Screening crystals that contain phosphorus for a given Debye temperature

This section looks for a Debye temperature of 174.00 K, within 10.00 K, among 10 crystals that contain phosphorus. We compute the Debye temperature of each candidate separately, with MACE-MPA-0 in MACE 0.3.16. Earlier calculations provide the volume per atom for each candidate, as listed in the table.

```
candidate   structure  volume per atom (Å³)
AlB4AsP4         Imm2                13.504
Re3P            I-42m                13.992
Ga7AsP6          Imm2                21.248
Al2In2BiP3         Pm                25.945
Sr2Au2AsP       P-6m2                24.369
Mg3Sb2P4        P-43m                25.534
SnPbP2           P2/c                26.824
Al3B3AsP5        Pmm2                16.192
Al5As4P           R3m                22.803
In6Sb3As2P         Cm                26.863
```

Among crystals that contain phosphorus, earlier results link a larger volume per atom to a lower Debye temperature in most cases. This guides the search.

For AlB4AsP4, the first candidate, the Debye temperature is 603.15 K.

The result is too high. We turn to a larger volume per atom and choose In6Sb3As2P (26.863 Å³). It yields 177.67 K.

The crystal matches the target within the tolerance. The search ends.